Target volume per atom for HfTi3Si2Ge2 (Pm): a scan over biaxial strain in the (001) plane

The target is a volume per atom of 15.289 Å³ for HfTi3Si2Ge2 (Pm), with a tolerance of 0.020 Å³. The setting varied is the biaxial strain in the (001) plane. Each run uses PET-OMAD-S in UPET 0.3.1. Calculations could be carried out at -2.25, -1.5, -0.75 and 0 % and at no other settings.

We begin at 0 %. The result is 15.636 Å³. The result so far is too high. It is known that stretching a crystal usually gives it more volume. The next run therefore uses -1.5 %. It gives 15.401 Å³. A linear estimate from the last two points puts the target near -2.21 %. We run at -2.25 %, the closest setting available. The result is 15.292 Å³. This value meets the target of 15.289 Å³ within the tolerance. The search is complete.